We search 11 crystals of three elements for a longitudinal speed of sound of 9.6 km/s, allowing 0.1 km/s. The candidates are calculated one after another with r2SCAN, using the unnamed code. The mean nearest-neighbour distance of the candidates, from earlier calculations, is as follows.

| candidate | structure | mean nearest-neighbour distance (Å) |
|---|---|---|
| MgSiN2 | P3m1 | 1.778 |
| Ta3NbC4 | I4/mmm | 2.227 |
| TiCo6Mo | P-6m2 | 2.442 |
| TiTaCu2 | Pmmm | 2.645 |
| Al4Co3Ru | Im-3m | 2.487 |
| Ni3PtSi4 | Pm | 2.300 |
| CaClF | P4/nmm | 2.546 |
| ZnSnP2 | I-42d | 2.415 |
| HfMoN | P3m1 | 2.163 |
| Mg3ZnO4 | P2/m | 2.101 |
| Ca3VO4 | Pm-3m | 2.335 |

Earlier results for crystals of three elements show that those with a larger mean nearest-neighbour distance mostly have a lower longitudinal speed of sound. This guides the choice.

The search starts with HfMoN, which gives 5.9 km/s.

This is too low, so the next candidate should have a smaller mean nearest-neighbour distance: MgSiN2, with 1.778 Å. It gives 9.6 km/s.

No further crystals need to be checked, since this one is within the tolerance of the target.